At which strain along [0001] under uniaxial stress does the phonon-limited electron mobility at 300 K across the stress of AlBP2 (R3m) reach 306.76 cm²/(V s), within 7.00 cm²/(V s)? We answer this with PBEsol calculations in Quantum ESPRESSO 7.5. The mobility also draws on other calculations: HSE06 bands from VASP, and GGA electron–phonon couplings from Quantum ESPRESSO. We can only run the calculations at -0.8, 0, +0.8 and +1.6 %.

At 0 %, the first run gives 392.76 cm²/(V s). The result is above the target. A single run cannot tell the direction, so the next one is at −0.8 %. It gives 435.13 cm²/(V s).

A straight line through the last two runs reaches the target near +1.62 %. The closest available setting is +1.6 %, which gives 303.36 cm²/(V s). The result meets the tolerance. We stop here.

Below is the full list of runs, in the order they were made.

```
strain (%)  phonon-limited electron mobility at 300 K across the stress (cm²/(V s))
0                                                                            392.76
−0.8                                                                         435.13
1.6                                                                          303.36
```